At which share of Mg replaced by Zn does Mg2SeS (I-42d) have a lattice parameter a of 5.456 Å, within 0.020 Å? This is determined with LDA calculations in CP2K 2026.2. The available settings are limited to 0, 25, 50, 75 and 100 %. No other values can be run.

The search begins at 75 %, with a result of 5.534 Å. This is too high, and one run does not show which direction lowers it. A second run at 50 % gives 5.630 Å. The last two runs, joined by a straight line, meet the target at roughly 95 %. The next run is at 100 %: 5.449 Å. This is close enough to 5.456 Å. The search is complete.